One candidate at a time, the band gap is calculated with r2SCAN+D4 in VASP until one of 9 crystals of two elements gives 6.368 eV within 0.300 eV. Before these calculations, each structure was relaxed with PBEsol.

Each candidate's mean atomic mass is already available:

| candidate | mean atomic mass (u) |
|---|---|
| TeO2 (P4_32_12) | 53 |
| HgSe (wurtzite) | 140 |
| Lu2S3 (R-3c) | 89 |
| SiO2 (P3_121) | 20 |
| MgO (rock salt) | 20 |
| EuTe (rock salt) | 140 |
| MgS (P6_3mc) | 28 |
| InSb (rock salt) | 118 |
| SiO2 (I-42d) | 20 |

The choice of candidate relies on earlier results for crystals of two elements, in which a higher mean atomic mass mostly came with a smaller band gap.

The first candidate, EuTe, gives 0.000 eV. Since the value is below the target, SiO2 (P3_121) follows, with its lower mean atomic mass of 20 u. It gives 6.482 eV. The target was 6.368 eV, and this crystal meets it. Search stopped after two runs.